Using DFTB+ with non-SCC DFTB+LJ, I looked for the number of layers at which the band gap of MoS2 (R3m) came to 1.834 eV, allowing a deviation of 0.020 eV. The structures were not relaxed in these runs, as that had already been done with PBE+D3(BJ). Runs were possible at 1, 2, 3 and 5 layers and at no other settings.

The starting point was 2 layers, and the run there gave 1.960 eV. This was too high. With only one result I could not tell which way to move, so the second run was at 3 layers, giving 1.888 eV. The step was in the right direction but too small. Going further to 5 layers gave 1.839 eV. With that run inside the tolerance, the search was complete after three runs.